In this exercise we ask at which biaxial strain in the (001) plane the volume per atom of ZnBeO2 (Pmn2_1) reaches 9.146 Å³, within 0.020 Å³. We answer it with PBE calculations in VASP. The available settings are limited to -3, -2, -1 and 0 %.

We start at 0 %. The result is 9.370 Å³. With the result too high, we use a piece of physics: stretching a crystal usually gives it more volume. That puts the next setting at -1 %, and the calculation gives 9.258 Å³. From the last two results, a straight line suggests about -2.0 %. So we try -2 %, the nearest available setting. The result is 9.148 Å³. The result falls within the tolerance, so the search is finished after three runs.